The aim was to identify which of 10 sheets that contain germanium had a band gap of 1.84 eV within 0.05 eV. Candidates were calculated one after the other with revTPSS in VASP. The mean nearest-neighbour distance of each candidate, known from earlier calculations, is listed below.

\begin{tabular}{lr}
\hline
candidate & mean nearest-neighbour distance (Å) \\
\hline
Ge2Bi2S5 & 2.72 \\
Ge2Bi2Te5 & 3.01 \\
GeSb2Te4 & 2.96 \\
Ge2Bi2Se5 & 2.83 \\
SiGe5P6 & 2.33 \\
GeBi2Te4 & 3.02 \\
Si5GeP6 & 2.27 \\
Si2GeP3 & 2.28 \\
GeP & 2.35 \\
GeSe2 & 2.56 \\
\hline
\end{tabular}

Previous results on sheets that contain germanium showed the mean nearest-neighbour distance and the band gap mostly moving in opposite directions, those with a larger mean nearest-neighbour distance having a smaller band gap. This guided the search. We began with GeP, which gave 1.69 eV. The result fell short of the target, so a candidate with a smaller mean nearest-neighbour distance was calculated next. For Si2GeP3, with 2.28 Å, the result was 1.78 eV. Since the value fell short of the target, the next candidate was chosen with a smaller mean nearest-neighbour distance. The calculation for Si5GeP6 (2.27 Å) yielded 1.83 eV. The search among crystals ended here, as this candidate matched the target within the tolerance.